To find which of 11 crystals that contain tellurium has a density of 8.119 g/cm³ within 0.100 g/cm³, we run PET-OMAD-S calculations in UPET 0.3.1, one candidate at a time. The mean atomic mass is already known for each candidate and is listed below.

| candidate | structure | mean atomic mass (u) |
|---|---|---|
| Pt2TeS | P2_1/m | 137.5 |
| Mg2Cd2HgTe5 | R3m | 111.2 |
| Zn4HgTe2Se2S | R3m | 90.7 |
| MgCd4Te3Se2 | Imm2 | 101.5 |
| Ga2Tl2TeSe2S | Fmm2 | 108.2 |
| Sr6TeCN2 | P4/mmm | 69.3 |
| Cd3SnTeSe3 | P3m1 | 102.6 |
| Bi2Te3 | C2/c | 160.2 |
| AlGaTeS2 | Cc | 57.7 |
| Zn6TeSe3S2 | C2 | 68.4 |
| Zn4TeSe2S | I-42m | 72.4 |

Among crystals that contain tellurium, earlier results indicate that the mean atomic mass and the density tend to rise together. This is used to guide the choice. Our first calculation, for AlGaTeS2, yields 3.833 g/cm³. The last result is too low, which points to a crystal with a higher mean atomic mass. For Mg2Cd2HgTe5, with 111.2 u, we get 5.440 g/cm³. Since the result is below the target, the next candidate should have a higher mean atomic mass. We pick Bi2Te3 (160.2 u), which gives 8.120 g/cm³. That settles it: this is the crystal the search set out to find.